Adjusting biaxial strain in the (0001) plane to reach a set density for MgCO3 (R-3c)

Calculations with PBEsol in VASP serve to determine the biaxial strain in the (0001) plane at which MgCO3 (R-3c) reaches a density of 2.99 g/cm³, within 0.01 g/cm³. The accessible settings are limited to -1.5, -0.75, 0, +0.75 and +1.5 %, and no intermediate values can be run.

The search starts at 0 %, which gives 3.02 g/cm³.

At this stage the value is too high. Given that stretching a crystal usually lowers its density, +1.5 % is the setting to try next, and it gives 2.96 g/cm³.

Drawing a straight line through the last two results points to about +0.75 %. At +0.75 %, the nearest setting available, the result is 2.99 g/cm³.

This is within the tolerance of the target, and the search ends.